# Control of the uniaxial stress of TiN (rock salt) by strain along [001] under uniaxial stress

PBEsol calculations with Quantum ESPRESSO locate the strain along [001] under uniaxial stress giving TiN (rock salt) a uniaxial stress of 7.87 GPa (tolerance 2.00 GPa). The accessible settings are restricted to -3, -1.5, +1.5 and +3 %.

The run at -1.5 % returns -10.23 GPa. The value is too low. Since more stretching needs more tensile stress, the next setting is +1.5 %, which gives 8.67 GPa. With this result within tolerance, the search for 7.87 GPa ends. Between the runs, interpolation gives about +1.37 % for exactly 7.87 GPa.